## A search among crystals that contain caesium for a given minimum direct gap

To find a crystal among 13 crystals that contain caesium whose minimum direct gap equals 0.924 eV within 0.100 eV, we calculated the minimum direct gap candidate by candidate using LDA in GPAW. The crystal structures used in these calculations had been relaxed beforehand with PBEsol. The table below gives the known mean atomic mass for every candidate.

| candidate | structure | mean atomic mass (u) |
|---|---|---|
| CsAgPb2I6 | P4/mmm | 142 |
| Cs2AgPCl6 | Fm-3m | 62 |
| Cs2TeCl6 | Fm-3m | 67 |
| CsSrCl3 | Cm | 65 |
| Cs2Pb2H3Br3 | Pmm2 | 92 |
| CsPbBr3 | I4/mcm | 116 |
| Cs2CdSe2O6 | R-3m | 57 |
| Cs4GeSnCl12 | R-3m | 64 |
| Cs2LiBiCl6 | P4/mmm | 69 |
| Cs2HgCl4 | P2_1 | 87 |
| CsInS2 | I-42d | 78 |
| Cs4HfGeCl12 | R-3m | 67 |
| Cs2Pb2Br3Cl3 | Pmm2 | 103 |

For crystals that contain caesium, a higher mean atomic mass has mostly been found alongside a smaller minimum direct gap in earlier results, which informed the order in which candidates were examined.

The initial calculation, for Cs4GeSnCl12, gives 2.146 eV. As the value lies above the target, the search continued with Cs2Pb2H3Br3, which has a higher mean atomic mass of 92 u and gives 0.871 eV. Its value matches the target of 0.924 eV within the tolerance, so this is the crystal that was sought.